We look for a crystal among 11 crystals that contain hafnium whose band gap is 0.635 eV, within 0.100 eV. The band gap is calculated with LDA, using the unnamed plane-wave code, for one candidate after the other. We start from the mean nearest-neighbour distance of each candidate, which earlier calculations have already provided:

| candidate | mean nearest-neighbour distance (Å) |
|---|---|
| Hf3SnO8 (P-4m2) | 2.04 |
| HfPbO3 (cubic perovskite) | 2.21 |
| HfSi5N8 (I-4) | 1.75 |
| HfSi2GeSn2N8 (Pm) | 1.83 |
| HfTi2Pb3O9 (Cm) | 2.00 |
| Ba3HfO5 (I4/mcm) | 2.26 |
| HfS2 (CdI2 type) | 2.51 |
| HfW2SnS8 (Pmm2) | 2.42 |
| HfTiTa2Nb2C6 (P3m1) | 2.20 |
| Zr2HfWCl12 (R-3m) | 2.38 |
| Zr3HfO8 (P-4m2) | 2.07 |

Among crystals that contain hafnium, earlier results suggest that the band gap is mostly smaller when the mean nearest-neighbour distance is larger. The search makes use of this trend.

The first candidate is HfSi5N8, with a band gap of 3.394 eV. Since the result is above the target, we look for a larger mean nearest-neighbour distance. HfPbO3, at 2.21 Å, gives 2.380 eV. That is too high. Moving to a larger mean nearest-neighbour distance, we take HfS2, whose mean nearest-neighbour distance is 2.51 Å. Its result is 0.577 eV. This result meets the tolerance, so this crystal is the one we wanted.